## GaN (wurtzite): density against biaxial strain in the (10-10) plane

Task: find the biaxial strain in the (10-10) plane at which GaN (wurtzite) has a density of 5.785 g/cm³, within 0.010 g/cm³. The runs use WC in SIESTA 5.4.2. Runs are possible only at 0, +1, +2 and +3 %.

At +1 %, the first run gives 5.951 g/cm³. The value so far is too high. We know that stretching a crystal usually lowers its density. So the next setting is +3 %. It gives 5.790 g/cm³. This meets the target 5.785 g/cm³. No further runs are needed.